Objective: the strain along [110] under uniaxial stress at which ZnPtTeSe (P4/mmm) has a transverse strain of −0.47 %, to within 0.05 %. Method: r2SCAN as implemented in VASP 6.6.1. Calculations are available only at the following settings: -2.4, -1.2, +1.2 and +2.4 %.

An initial run at −1.2 % gives 0.29 %.

The current value is too high. Since a crystal that is stretched in one direction usually shrinks across it, the next run uses +2.4 % and gives −0.48 %.

This meets the target of −0.47 % within tolerance, and the search stops.